Which of 9 crystals that contain aluminium has an electronic permittivity of 4.93, within 0.20? To find out, we run PBE calculations in the unnamed code, one candidate per run.

The table below lists the band gap of each candidate, known from earlier calculations.

```
candidate         band gap (eV)
ScAlP2 (P3m1)             1.660
AlN (rock salt)           4.435
ZnAl2Se4 (I-4)            2.150
Sc2AlN3 (R3)              1.815
Al3As2P (Cmc2_1)          1.819
Sc3Al2N5 (C2/m)           0.683
YScAlN3 (P3m1)            0.376
AlGa2N3 (Cm)              2.375
Al5BN6 (P31m)             4.367
```

Going by earlier results for crystals that contain aluminium, those whose band gap is larger mostly have an electronic permittivity that is lower. That steers the next pick. The search opens with ZnAl2Se4, with an electronic permittivity of 6.30. That is too high, so a crystal with a larger band gap comes next: Al5BN6, with a band gap of 4.367 eV. It gives 4.69. The result lies below the target. The next candidate therefore has a smaller band gap, namely AlGa2N3 at 2.375 eV, and gives 5.44. Between 2.375 eV and 4.367 eV: that's the band gap the wanted crystal should have, judging by the results and the rule we followed. Unfortunately, none of the untried candidates has a band gap in that interval, so there's nothing left to pick. Of the three runs we made, the one that got nearest was for Al5BN6, at 4.69.